This section describes how I searched 8 crystals of four elements for a maximum atomic spin moment of 1.5 μB (within 0.1 μB), computing the maximum atomic spin moment for each candidate in turn with optPBE-vdW in VASP.

The volume per atom of each candidate is known from earlier calculations and is listed below.

| candidate | structure | volume per atom (Å³) |
|---|---|---|
| Ba2LuRuO6 | Fm-3m | 14.600 |
| La2MnZnO6 | R-3 | 12.175 |
| Ba2LaRuO6 | R-3 | 16.022 |
| CaCoNiSn2 | I-4m2 | 20.819 |
| CaLa2MnO6 | R-3 | 13.359 |
| CaCoNiGe2 | I-4m2 | 16.760 |
| La2MnNiO6 | R-3 | 11.857 |
| La2MnCdO6 | R-3 | 13.348 |

I picked the next candidate using a trend seen in earlier results for crystals of four elements, where those with a larger volume per atom mostly have a smaller maximum atomic spin moment.

1. The maximum atomic spin moment of La2MnCdO6, the first candidate, is 2.7 μB.
2. Since the result exceeds the target, the next candidate has a larger volume per atom. I took CaCoNiGe2 (16.760 Å³) and obtained 0.7 μB.
3. The last two results, joined by a straight line, point to a volume per atom of about 15.395 Å³. Among those left, Ba2LaRuO6 is closest, at 16.022 Å³. It yields 2.0 μB.

The closest value I obtained was 2.0 μB, for Ba2LaRuO6. Taken together with the rule used to guide the search, the results so far place the volume per atom of the wanted crystal between 16.022 Å³ and 16.760 Å³. Because none of the remaining untried candidates lies in that window, the search ends here without a match.